### Finding a crystal with a set density of states near the Fermi level among crystals with the Heusler structure that contain nickel

Search over 10 crystals with the Heusler structure that contain nickel for a density of states near the Fermi level of 0.353 states/eV per atom, to within 0.020 states/eV per atom. Calculations: LDA in Quantum ESPRESSO 7.5, one crystal at a time. Structures were relaxed beforehand with PBEsol. Known mean atomic mass for all candidates:

```
candidate	mean atomic mass (u)
FeNi2Sb	73.75
TiNi2Cu	57.20
InNi2Sb	88.49
MgNi2Sb	65.86
MgNi2Sn	65.10
TiNi2Au	90.56
Be2CoNi	33.91
MnNi2Sb	73.52
MgInNi2	64.13
MgNi2Ge	53.58
```

For crystals with the Heusler structure that contain nickel, a higher mean atomic mass has mostly gone with a higher density of states near the Fermi level in earlier results. This guides the choice here.

1. First candidate: MgNi2Sb, density of states near the Fermi level 0.421 states/eV per atom.
2. That is above the target. Moved to a lower mean atomic mass with MgInNi2, at 64.13 u. Result: 0.570 states/eV per atom.
3. The result for MgInNi2 moved away from the target, against the rule of thumb, so mean atomic mass is not all that counts. Carrying on. Since the last result is too high, tried MgNi2Ge (a lower mean atomic mass, 53.58 u) and got 0.512 states/eV per atom.
4. Result above target. Next candidate Be2CoNi, whose mean atomic mass of 33.91 u is lower. It gives 0.363 states/eV per atom.

This is the crystal sought (target 0.353 states/eV per atom). Search stopped after four runs.